The objective is a minimum direct gap of 2.072 eV for BaTiO3 (P4mm), to within 0.010 eV, by adjusting the biaxial strain in the (001) plane. Each run is an LDA calculation in FLEUR. All crystal structures had been relaxed with PBEsol before the present calculations were made. Only the following settings can be evaluated: -1, -0.5, 0, +0.5 and +1 %.

The search begins at 0 %, which gives 2.178 eV.

The result lies above the target. To establish the direction, a second run is carried out at +1 %, which yields 2.076 eV. This is within the tolerance of the target, and the search ends.